**How the biaxial strain in the (001) plane sets the density of states near the Fermi level of SrNi2As2 (I4/mmm)**

We set out to find which biaxial strain in the (001) plane gives SrNi2As2 (I4/mmm) a density of states near the Fermi level of 0.564 states/eV per atom, within 0.005 states/eV per atom, by calculating with LDA in FLEUR. The crystal structures had already been relaxed with PBE before these calculations were made. The choice is limited, as the calculations can be carried out only at 0, +1, +2 and +3 %.

We begin at 0 %, which yields 0.642 states/eV per atom. The search began at an extreme setting, and the result came out too high. That leaves settings on one side only. Trying +1 % next gives 0.598 states/eV per atom. On a straight line through the last two points, the target falls at about +1.8 %. The closest setting we can use is +2 %, and it yields 0.565 states/eV per atom. Close enough to the target of 0.564 states/eV per atom, that result ends the search.